### Band gap of GaN (rock salt) as a function of biaxial strain in the (001) plane

The task: find the biaxial strain in the (001) plane at which the band gap of GaN (rock salt) comes to 0.37 eV, within 0.01 eV. The runs use PBE in Quantum ESPRESSO. Only a limited set of settings is available. It consists of -4.5, -3, -1.5 and 0 %.

First try: 0 %. This gives 0.40 eV. At the end of the range, the first run gave a value that is too high. That leaves settings on one side only. Next is -1.5 %, which gives 0.36 eV. This is within the tolerance. The search ends.